Using PBEsol in GPAW, we look for the biaxial strain in the (001) plane that gives Mg2SiO4 (spinel) a volume per atom of 9.35 Å³, within 0.02 Å³. Only a discrete set of settings can be examined here, namely -3, -2, -1 and 0 %.

At 0 %, the starting point, the result is 9.48 Å³.
The value so far is too high. Since stretching a crystal usually gives it more volume, the next setting lies on the side that corrects this, and it is −1 %. It gives 9.36 Å³.
This lies within the tolerance of the target, so the search ends after two runs.